The aim of this series is to determine at which pressure the change in volume per atom of ZnCd2PbSe4 (P3m1) reaches -8.6 %, within 0.4 %. Calculations with PBE in Quantum ESPRESSO are used to answer this. The available settings are limited to 1.5, 3, 4.5 and 6 GPa, and calculations at intermediate values are not possible.

The initial run was made at 1.5 GPa and produced -3.6 %. The first run used the setting at one end of the range, and its value came out too high. That leaves only the settings on one side, so 4.5 GPa is tried next. It gives -8.9 %. This value agrees with the target of -8.6 % within the tolerance, and the search ends here. Between the runs, an interpolation places the exact value of -8.6 % at about 4.33 GPa.